Share of Te replaced by Se required for a given lattice parameter a of Bi2Te3 (R3m)

For Bi2Te3 (R3m), the share of Te replaced by Se is varied until the lattice parameter a equals 7.3440 Å within 0.0200 Å. Each run uses SevenNet-0+D3(BJ) in SevenNet. Runs are possible only at the following settings: 0, 33.3, 66.7, 83.3 and 100 %.

The search starts at 100 %, which gives 7.1510 Å. The first run used the outermost setting and gave a value that is too low. Only settings on one side remain, so the next run uses 83.3 %. It gives 7.1864 Å. By a linear estimate through the last two points, the target lies at about 9 %. The next run uses 0 % and yields 7.5040 Å. The last two runs define a straight line that meets the target at about 42 %. At 33.3 %, the nearest setting available, the result is 7.3440 Å. The result matches 7.3440 Å within the tolerance. The search ends here.